At which share of Cd replaced by Zn does the mean nearest-neighbour distance of CdO (P6_3/mmc) come to 1.969 Å, within 0.007 Å? This is answered with calculations in VASP 6.6.1, using OFR2. The available settings are limited to 0, 16.7, 50, 83.3 and 100 %.

At 83.3 %, the first run gives 1.988 Å. This value is too high. One run does not show which way to go. A second run is therefore made at 16.7 %. It gives 2.137 Å.

That step led away from the target. The next setting, 100 %, lies on the other side. It yields 1.971 Å. That meets the target of 1.969 Å. No further runs are needed.